## Tuning the in-plane stress of Ba2ZrTiO6 (P4/mmm) by biaxial strain in the (001) plane

Task: find the biaxial strain in the (001) plane at which the in-plane stress of Ba2ZrTiO6 (P4/mmm) reaches -3.39 GPa, within 0.60 GPa. Calculations with PBE in VASP answer this. At -2, -1, +1 and +2 % a run is possible, and at no other setting.

At -2 %, the first result is -7.18 GPa. The value so far is too low. Since more stretching needs more tensile stress, the next setting is +1 %. It gives 3.04 GPa. Drawing a straight line through the last two results puts the target at about -0.9 %. The run at -1 %, the nearest setting, gives -3.40 GPa. Here the search ends, since the result is within the tolerance.